Screening crystals that contain gallium for a target formation energy

The task is to find, among 15 crystals that contain gallium, a crystal whose formation energy is -0.99 eV/atom, with a tolerance of 0.10 eV/atom. Each candidate is calculated in turn using PBE+U in VASP.

Earlier calculations give the volume per atom for every candidate, as set out in the following table.

\begin{tabular}{lrr}
\hline
candidate & structure & volume per atom (Å³) \\
\hline
Eu2Ga9Ru5 & I4/mmm & 16.7 \\
Mn3GaAg2O8 & P2/c & 12.0 \\
Eu2Al2GaGe4 & Cmce & 21.3 \\
GaNiBO4 & Pnma & 9.3 \\
Gd3Ga2Pt6 & Im-3m & 20.0 \\
Gd5AlGa2 & I4/mcm & 26.4 \\
Li4Mn3GaO8 & C2 & 9.5 \\
Li4V3GaO8 & C2/m & 9.4 \\
Sr2VGaO5 & Ima2 & 14.0 \\
Eu2GaInO5 & Ima2 & 15.1 \\
CsGaNiF6 & Imma & 15.8 \\
VMn3Ga2O8 & C2/m & 11.4 \\
Eu3Ga6Co7Ni2 & Amm2 & 15.8 \\
Eu4YGa15 & R-3m & 21.5 \\
GdGa2Pt2 & P4/nmm & 18.9 \\
\hline
\end{tabular}

The choice is guided by earlier results for crystals that contain gallium, in which those with a larger volume per atom mostly have a higher formation energy as well.

The first candidate is Eu2GaInO5, whose formation energy comes out as -2.59 eV/atom. As the result lies below the target, the next choice is Eu2Al2GaGe4, with a larger volume per atom of 21.3 Å³. It gives -0.36 eV/atom. From the last two results, a straight line suggests a volume per atom of about 19.5 Å³. The remaining candidate closest to this is Gd3Ga2Pt6 (20.0 Å³), giving -0.97 eV/atom. This crystal is therefore the one we were looking for, and no further candidates need checking.